Selecting a crystal from crystals that contain zinc by its band gap

The task is to identify, among 9 crystals that contain zinc, a crystal whose band gap equals 0.9 eV within 0.1 eV. Calculations are performed with PBEsol in GPAW for one candidate at a time.

The following table lists the formation energy of each candidate, as known from earlier calculations.

\begin{tabular}{lr}
\hline
candidate & formation energy (eV/atom) \\
\hline
ZnAg7 (Pmm2) & -0.0144 \\
Mg2ZnAs2 (P3m1) & -0.4616 \\
NaZn (CsCl type) & 0.2157 \\
Li2ZnSnS4 (I-4) & -0.9150 \\
ZnHg3S4 (Amm2) & -0.3510 \\
Zn3CdO4 (P-43m) & -1.3213 \\
Zn2Sn2SeS3 (P3m1) & -0.4681 \\
ZnPb2TeSe2 (P-3m1) & -0.3667 \\
Zn4Te2SeS (P-42m) & -0.5330 \\
\hline
\end{tabular}

The choice of candidate follows a trend seen in earlier results for crystals that contain zinc: where the formation energy is higher, the band gap is mostly smaller. For Mg2ZnAs2, with which the search opens, the result is 0.5 eV. This is too low, so the next candidate should have a lower formation energy. We choose Zn4Te2SeS, whose formation energy is -0.5330 eV/atom, and obtain 0.9 eV. That agrees with the target of 0.9 eV closely enough, so this is the crystal in question, and the search stops.